Which pressure gives Be2PtRu (P4/mmm) a maximum zone-centre phonon frequency without LO shift of 522.0 cm⁻¹, within 1.0 cm⁻¹? Runs with r2SCAN+rVV10 in the unnamed plane-wave code settle it. Runs are possible only at the following settings: 0, 2, 4, 6 and 8 GPa.

The search starts at 4 GPa, with a result of 515.8 cm⁻¹.

That is too low, and one run does not show which way to go. A second run at 6 GPa gives 522.5 cm⁻¹.

This is within the tolerance of the target, so the search ends.